# Tuning the density of Ni (hcp) by adjusting the biaxial strain in the (0001) plane

At what biaxial strain in the (0001) plane does the density of Ni (hcp) reach 9.06 g/cm³, to within 0.03 g/cm³? Calculations with revPBE in SIESTA 5.4.2 answer the question. Only certain settings are open to the calculations here, namely -1.5, 0, +1.5 and +3 %.

We begin at 0 %, which yields 8.86 g/cm³. At this point the value is too low. It is well established that stretching a crystal usually lowers its density, so −1.5 % is the sensible next step. It gives 9.04 g/cm³. That is within the tolerance, so the search stops here.